This memo describes a search for the share of Se replaced by S at which Bi2Se3 (R-3m) has a density of 6.639 g/cm³, within 0.050 g/cm³. Each run is a calculation with r2SCAN+D4 in the unnamed code. Only the settings 0, 16.7, 50, 83.3 and 100 % can be used for the calculations.

Starting at 16.7 %, the calculation gives 7.267 g/cm³. That is above the target, but one point does not tell which way to go. A run at 50 % gives 6.957 g/cm³. Drawing a straight line through the last two results gives about 84 % for the target. The closest setting that can be run is 83.3 %. It gives 6.642 g/cm³. This meets the tolerance, and no further runs are needed.